### Screening crystals of space group C2/c by formation energy

Using PBEsol in VASP, the formation energy was calculated for one candidate at a time, to find which of 15 crystals of space group C2/c reaches -1.44 eV/atom, within 0.10 eV/atom. The mean nearest-neighbour distance of each candidate is known from earlier calculations and listed below.

| candidate | mean nearest-neighbour distance (Å) |
|---|---|
| Si6Sn5 | 2.586 |
| GdNbO4 | 1.958 |
| SbO2 | 2.008 |
| TiSiGe | 2.564 |
| SiO2 | 1.615 |
| Li3HF2 | 1.993 |
| NiSi | 2.338 |
| NaGaSi2O6 | 1.731 |
| Au2GeO2 | 2.011 |
| GaAuO3 | 1.980 |
| NbAg3O4 | 1.967 |
| GeO2 | 1.737 |
| SnO2 | 1.972 |
| HfNb2CN2 | 2.181 |
| Co2NiSi6 | 2.297 |

The choice is guided by earlier results for crystals of space group C2/c. In these, crystals with a larger mean nearest-neighbour distance mostly also have a higher formation energy.

First in line is NaGaSi2O6. Its formation energy is -2.55 eV/atom. That is too low, so a crystal with a larger mean nearest-neighbour distance comes next: SbO2, with a mean nearest-neighbour distance of 2.008 Å. It gives -1.49 eV/atom. So this is the crystal we were after, and no further candidates need checking.